## Setting pressure to reach a chosen volume per atom in TaNbO4 (Cmmm)

This brief records a search for the pressure that brings the volume per atom of TaNbO4 (Cmmm) to 11.69 Å³, to within 0.04 Å³, using PBEsol as implemented in CP2K. The admissible settings are limited to 0, 5, 10 and 20 GPa.

At 20 GPa, the initial calculation yields 10.94 Å³.

At this stage the result is too low. It is known that pressure lowers the volume per atom. The search therefore moves to 10 GPa, where the value is 11.29 Å³.

On a linear estimate from the last two runs, about -1.4 GPa is required. The run at 0 GPa, closest to this, gives 11.70 Å³.

The target is thereby reached within the tolerance, which ends the search after a total of three runs.